At which biaxial strain in the (0001) plane does the minimum direct gap of SiO2 (P3_221) reach 6.046 eV, within 0.007 eV? Calculations with PBEsol in the unnamed code are used to find it. Only the settings -2, -1, 0, +1 and +2 % are available for runs.

At 0 %, the result is 6.013 eV. This is below the target. One run does not show which way to go, so a second run is made at +1 %. It gives 5.980 eV. From the last two runs, a linear estimate gives roughly -1.0 %. The closest setting that can be used is -1 %. It yields 6.045 eV. This matches the target within tolerance. Three runs in total.

The following table gives all runs in the order in which they were carried out.

| strain (%) | minimum direct gap (eV) |
|---|---|
| 0 | 6.013 |
| 1 | 5.980 |
| -1 | 6.045 |